Among 9 crystals that contain vanadium, we look for one with an effective electron mass of 0.97 mₑ, within 0.04 mₑ, calculating the effective electron mass with PBE in SIESTA for one candidate at a time. The minimum direct gap of each candidate is known from earlier calculations and is listed below.

```
candidate     structure  minimum direct gap (eV)
NbVO5                Cm                    1.938
VCoSi      half-Heusler                    1.069
Ca2ScVO6           I4/m                    1.596
LuYV2O8           I-4m2                    2.839
V2O5               Pmmn                    2.129
NbVO5            Pmn2_1                    2.019
Na4VSbAs4          I222                    1.208
VGaO4              Cmmm                    0.420
VAg3O4             C2/c                    1.158
```

We are guided by earlier results for crystals that contain vanadium, in which a larger minimum direct gap mostly came with a larger effective electron mass.

1. The search starts with VGaO4, which gives 0.71 mₑ.
2. This is too low, so we turn to a crystal with a larger minimum direct gap: VCoSi, whose minimum direct gap is 1.069 eV. It gives 0.37 mₑ.
3. The rule of thumb fails for VCoSi, whose result moved away from the target. The minimum direct gap is clearly not all that counts, but we keep going. To bring the result up, we pick a crystal with a larger minimum direct gap, namely Ca2ScVO6 (1.596 eV), and obtain 0.97 mₑ.

The result falls within the tolerance, so this is the crystal the search was after.